A screen of crystals that contain boron by maximum zone-centre phonon frequency without LO shift

The question is which of 12 crystals that contain boron has a maximum zone-centre phonon frequency without LO shift of 1002.5 cm⁻¹, within 20.0 cm⁻¹. To answer it, the maximum zone-centre phonon frequency without LO shift is calculated with PBEsol in Quantum ESPRESSO 7.5, one candidate after the other.

Earlier calculations give the bulk modulus for every candidate, as shown in the table.

\begin{tabular}{lrr}
\hline
candidate & structure & bulk modulus (GPa) \\
\hline
B2AsN & P-4m2 & 206 \\
MnB2 & P6/mmm & 283 \\
B4PN3 & P3m1 & 253 \\
VBS4 & I-4 & 23 \\
B2Te5 & I4/m & 28 \\
AlB3N4 & P-43m & 316 \\
VB2 & P6/mmm & 300 \\
ScB2 & P6/mmm & 200 \\
GaB2PN2 & P3m1 & 209 \\
Al3BP2N2 & P-4m2 & 152 \\
AlB3P4 & P-43m & 136 \\
AlGaB2N4 & Amm2 & 266 \\
\hline
\end{tabular}

Earlier results indicate that, for crystals that contain boron, the maximum zone-centre phonon frequency without LO shift is mostly higher where the bulk modulus is higher. The choice of candidates follows this pattern.

Calculating VB2 first gives a maximum zone-centre phonon frequency without LO shift of 945.1 cm⁻¹.

The result lies below the target. The next candidate therefore has a higher bulk modulus: AlB3N4, at 316 GPa, which gives 1020.4 cm⁻¹.

This crystal is the one that was looked for, and the search ends here.